The question: which of 14 crystals of two elements has a bulk modulus of 39.1 GPa, within 7.0 GPa? We calculate the bulk modulus with PBE in SIESTA, one candidate at a time.

For reference, these are the mean nearest-neighbour distances of the candidates from earlier calculations.

<table>
<tr><th>candidate</th><th>structure</th><th>mean nearest-neighbour distance (Å)</th></tr>
<tr><td>CsAu</td><td>CsCl type</td><td>3.75</td></tr>
<tr><td>Zn3W</td><td>Cu3Au type</td><td>2.72</td></tr>
<tr><td>ZrAs</td><td>rock salt</td><td>2.74</td></tr>
<tr><td>HfPt</td><td>CsCl type</td><td>2.89</td></tr>
<tr><td>AlN</td><td>wurtzite</td><td>1.91</td></tr>
<tr><td>CsP2</td><td>cubic Laves</td><td>3.14</td></tr>
<tr><td>Cu3As</td><td>Cu3Au type</td><td>2.66</td></tr>
<tr><td>HfC</td><td>P6_3/mmc</td><td>2.23</td></tr>
<tr><td>NbMo</td><td>CsCl type</td><td>2.80</td></tr>
<tr><td>RuSi</td><td>CsCl type</td><td>2.55</td></tr>
<tr><td>AlCo</td><td>CsCl type</td><td>2.47</td></tr>
<tr><td>MgSe</td><td>wurtzite</td><td>2.61</td></tr>
<tr><td>ZnTe</td><td>wurtzite</td><td>2.71</td></tr>
<tr><td>Al3Cu</td><td>Cu3Au type</td><td>2.78</td></tr>
</table>

Among crystals of two elements, a larger mean nearest-neighbour distance mostly goes with a lower bulk modulus, according to earlier results. That helps us pick the next candidate.

The first candidate is ZnTe, and its bulk modulus comes out as 49.8 GPa. The value is too high. Going to a larger mean nearest-neighbour distance, the next candidate is NbMo at 2.80 Å, giving 219.5 GPa. NbMo does not follow the rule of thumb, as its result lies further from the target. So the mean nearest-neighbour distance alone does not settle it, and we continue. Since the result is above the target, we pick CsAu, with a larger mean nearest-neighbour distance of 3.75 Å. Result: 12.1 GPa. Since the result is below the target, we pick CsP2, with a smaller mean nearest-neighbour distance of 3.14 Å. Result: 42.5 GPa. Close enough to 39.1 GPa. This crystal is the one we were after.